Setting the change in volume per atom of ScTaO4 (P-4m2) with the pressure: a worked example

Here is our question. At which pressure does the change in volume per atom of ScTaO4 (P-4m2) reach -3.20 %, within 0.20 %? We answer it with LDA calculations in VASP. Keep in mind that only a few settings are available. They are 2.5, 5, 7.5 and 10 GPa.

Our starting point is 10 GPa. There the calculation gives -4.13 %. A result that is too low at the outermost setting leaves only one direction open. The subsequent run therefore used 7.5 GPa, for which the value was -3.19 %.

This result is within the tolerance. No more runs are needed. One last step is an interpolation between the runs. By that estimate, exactly -3.20 % lies at about 7.53 GPa.